At which biaxial strain in the (10-10) plane does the minimum direct gap of AlIn3O6 (R3) come to 1.73 eV, within 0.02 eV? We answer this with PBE calculations in VASP 6.6.1. Only the settings -2.4, -1.2, 0, +1.2 and +2.4 % are available for runs.

Run 1 at 0 % gives 1.67 eV.

The value is too low, but a single run cannot tell which way to move. At −1.2 % we get 1.73 eV.

That lies within tolerance of the target of 1.73 eV. The search ends after two runs.